**Finding the biaxial strain in the (0001) plane at which W2TeSe3 (P3m1) reaches a target volume per atom**

Which biaxial strain in the (0001) plane gives W2TeSe3 (P3m1) a volume per atom of 20.59 Å³, to within 0.05 Å³? This is determined by calculations with PBE+D3(BJ) in VASP 6.6.1. Runs are possible at -1, 0, +1 and +2 % only.

The search begins at +1 %, which gives 21.23 Å³. The search moves to 0 %, because the value is too high and stretching a crystal usually gives it more volume. At 0 % the result is 20.89 Å³. From the last two runs, a linear estimate gives roughly -0.9 %. The closest setting that can be used is -1 %. It yields 20.56 Å³. That meets the target of 20.59 Å³. Search complete.

For reference, the runs described so far, in the order they were made:

| strain (%) | volume per atom (Å³) |
|---|---|
| 1 | 21.23 |
| 0 | 20.89 |
| -1 | 20.56 |